The question here is at which biaxial strain in the (100) plane the volume per atom of ZrTi2N2O (I4mm) reaches 11.12 Å³, within 0.01 Å³. Calculations with RPBE in SIESTA 5.4.2 are used to answer it. Only the settings 0, +0.5, +1 and +1.5 % can be used for the calculations.

We start at 0 %, which gives 10.93 Å³. The value so far is too low. Since stretching a crystal usually gives it more volume, the next run moves to +1 %, which gives 11.06 Å³.

A linear estimate from the last two runs puts the target at about +1.46 %. We run the nearest available setting, +1.5 %, and get 11.13 Å³. That result is close enough to 11.12 Å³, and the search stops.